The aim is to find which of 8 films with (100) faces has an ionisation energy of 5.628 eV, within 0.090 eV, calculating one candidate at a time with LDA in CP2K. Earlier calculations already provide band gap for all candidates, summarised in this table.

| candidate | crystal structure | film | band gap (eV) |
|---|---|---|---|
| Sn2SeS(100) | Pmn2_1 | 6.2 Å | 0.69 |
| Al2O3(100) | C2/m | 5.8 Å | 4.47 |
| B3AsN2(100) | Imm2 | 8.6 Å | 1.48 |
| ScBSe3(100) | I-4m2 | 3.6 Å | 0.40 |
| Bi2SO2(100) | I4/mmm | 3.8 Å | 1.41 |
| Sc2AlN3(100) | C2/m | 13.8 Å | 0.40 |
| SiGeO4(100) | P-42_1m | 8.6 Å | 3.18 |
| AlGaO3(100) | C2/m | 11.8 Å | 3.34 |

Earlier results for films with (100) faces show that those with a larger band gap mostly have a higher ionisation energy. This guides the choice among the candidates.

1. A first calculation on ScBSe3(100) yields 5.172 eV.
2. Too low. Next is Sn2SeS(100), whose band gap of 0.69 eV is larger, with a result of 5.178 eV.
3. The value lies below the target. A candidate with a larger band gap is needed. Bi2SO2(100), at 1.41 eV, gives 5.246 eV.
4. Since the result is too low, B3AsN2(100) is chosen next for its larger band gap of 1.48 eV, and it gives 5.908 eV.

Closest so far is B3AsN2(100), at 5.908 eV. Based on the results and the search rule, the wanted band gap lies between 1.41 eV and 1.48 eV, but none of the candidates still untried falls there. The search is therefore closed without a match.